The aim of this search is to identify, among 13 crystals of space group Fm-3m, one whose minimum direct gap equals 8.6 eV to within 0.2 eV. Each candidate was calculated individually with the unnamed plane-wave code at the HSE06 level.

The table below gives the formation energy of each candidate, taken from earlier calculations.

```
candidate  formation energy (eV/atom)
BaSrGe2O6                     −2.1901
ScTaPb2O6                     −2.3978
Ba2TaGaO6                     −2.8257
Ba2LaTaO6                     −3.1681
Ba2TaAlO6                     −3.1060
Ba2TaInO6                     −2.7725
Ba2ZnWO6                      −2.5007
CaZrF6                        −4.0322
Ba2TaAsO6                     −2.4948
CaTiF6                        −3.8349
Ba2TaBiO6                     −2.5587
Ba2ScTaO6                     −3.3241
CaHfF6                        −4.0484
```

For crystals of space group Fm-3m, earlier calculations indicate that the minimum direct gap is mostly smaller where the formation energy is higher. This relation informed the order in which candidates were examined.

1. The first calculation, for Ba2TaAlO6, yields a minimum direct gap of 5.2 eV.
2. As the result falls short of the target, we turned to CaZrF6, whose formation energy is lower (−4.0322 eV/atom). The calculated value is 9.3 eV.
3. A linear estimate from the two most recent results places the target near a formation energy of −3.8741 eV/atom. The nearest remaining candidate is CaTiF6, with −3.8349 eV/atom, which yields 7.1 eV.

After three runs, the search was stopped without a match. On the basis of the results obtained and the rule used to guide the search, the crystal sought should have a formation energy between −4.0322 eV/atom and −3.8349 eV/atom, but none of the untried candidates falls within this range. The closest value found was that of CaZrF6, at 9.3 eV.